Using PBEsol in VASP, I searched for the pressure at which Hf2TiNb2C5 (I4mm) has a lattice parameter a of 3.156 Å, within 0.001 Å. The answer has to come from runs at 0, 2, 4, 6 and 8 GPa, as I cannot run at any other setting.

At 0 GPa, the first run gives 3.178 Å. So far the value is too high. Since pressure usually shortens the lattice parameters, I moved to 4 GPa, which gives 3.163 Å. The linear estimate from the last two runs is about 5.9 GPa. I used 6 GPa, the nearest setting available, and it gives 3.156 Å. The result meets the target of 3.156 Å within the tolerance, so the search ends after three runs.